# Finding the thickness of a hydrogen-capped film with (110) faces that gives C (diamond) a target ionisation energy

Here we search for the thickness of a hydrogen-capped film with (110) faces that brings the ionisation energy of C (diamond) to 3.226 eV within 0.030 eV, using PBEsol in Quantum ESPRESSO. We can only run the calculation at the following settings: 3.8, 5, 6.3 and 7.5 Å.

The first run, at 3.8 Å, gives 3.878 eV. The first run used a setting at one end of the range, and its value came out too high. That leaves only settings on one side, so the next run uses 5 Å, which gives 3.517 eV. The direction was right, the step too short. At 6.3 Å, further on, the result is 3.326 eV. We keep going the same way, to 7.5 Å, and obtain 3.213 eV. This matches the target of 3.226 eV within the tolerance, so the search stops after four runs.